The aim was a minimum direct gap of 3.66 eV for Sc2TaNbO8 (Pnc2), to within 0.01 eV, by adjusting the pressure. The calculations used r2SCAN in VASP. It should be said that the calculations are restricted to 0, 4, 8, 12 and 16 GPa.

At 4 GPa, the calculation gives 3.59 eV. Too low, but with only one run the direction is unknown. A run at 0 GPa gave 3.52 eV. Drawing a straight line through the two most recent points puts the target near 8.0 GPa, so the next run is at 8 GPa, the closest setting available, and it yields 3.63 eV. A straight line through the last two runs reaches the target at about 10.2 GPa. The nearest available setting is 12 GPa, which gave 3.66 eV. This agrees with 3.66 eV within the tolerance, so no further runs are needed.